Search among crystals of the WC type for a specified maximum zone-centre phonon frequency without LO shift

For a set of 9 crystals of the WC type, a candidate with a maximum zone-centre phonon frequency without LO shift of 545.40 cm⁻¹, within 10.00 cm⁻¹, was sought. The calculations were performed with the unnamed plane-wave code and r2SCAN, one candidate at a time.

Values of the bulk modulus are available from earlier calculations for all candidates and are collected in the following table.

\begin{tabular}{lr}
\hline
candidate & bulk modulus (GPa) \\
\hline
WN & 401 \\
AlAg & 104 \\
VN & 357 \\
AuRu & 229 \\
TaN & 361 \\
WC & 404 \\
CuIr & 258 \\
NbP & 192 \\
NbN & 332 \\
\hline
\end{tabular}

Among crystals of the WC type, a higher bulk modulus has been found in earlier results to go mostly with a higher maximum zone-centre phonon frequency without LO shift, and the selection was guided accordingly.

For AlAg, the first candidate, the maximum zone-centre phonon frequency without LO shift was calculated as 259.65 cm⁻¹. The value being below the target, the next candidate was CuIr, which has a higher bulk modulus (258 GPa). It gave 243.76 cm⁻¹. The value for CuIr runs against the assumed trend and lies further from the target, which shows that more than the bulk modulus is involved. Further candidates were considered. Since the value fell short of the target, WC, with a higher bulk modulus of 404 GPa, was calculated next, yielding 618.92 cm⁻¹. A straight line through the last two results put the target at a bulk modulus of about 375 GPa. Of the candidates left, TaN came nearest, at 361 GPa, and gave 548.11 cm⁻¹. With 548.11 cm⁻¹, TaN satisfies the target of 545.40 cm⁻¹, and the search was concluded after four runs.